**Finding the strain along [110] under uniaxial stress at which BeTe (zinc blende) reaches a target mean nearest-neighbour distance**

The mean nearest-neighbour distance of BeTe (zinc blende) depends on the strain along [110] under uniaxial stress. Runs with GFN1-xTB in tblite 0.8.0 are used to find where it comes to 2.4070 Å, within 0.0009 Å. Runs can only be done at -2.4, -1.2, 0, +1.2 and +2.4 %. Nothing in between is available.

The search begins at +2.4 %, with a result of 2.4095 Å. So far the result is too high. It is known that stretching a crystal usually moves its atoms apart. This points to +1.2 % as the next setting, and it gives 2.4073 Å. This lies within the tolerance, and the search ends.